# Finding the share of Pt replaced by Pd that gives PtSi2 (Pnnm) a target density

This workflow looks for the share of Pt replaced by Pd that brings the density of PtSi2 (Pnnm) to 7.9 g/cm³, with a tolerance of 0.1 g/cm³. The calculations use r2SCAN in VASP 6.6.1. Runs are available only at the following settings: 0, 25, 50, 75 and 100 %.

The starting point is 100 %, and the result there is 5.7 g/cm³. The first run used the setting at one end of the available range, and its result was too low. Only settings on one side of it remain, so the next run uses 75 %, which gives 6.4 g/cm³. From the last two runs, a linear estimate puts the target at about 21 %. The run is made at 25 %, the nearest available setting, and gives 7.9 g/cm³. This result is within the tolerance, so the search ends here.

For reference, the following table gives each run in sequence, as it was performed.

| share replaced (%) | density (g/cm³) |
|---|---|
| 100 | 5.7 |
| 75 | 6.4 |
| 25 | 7.9 |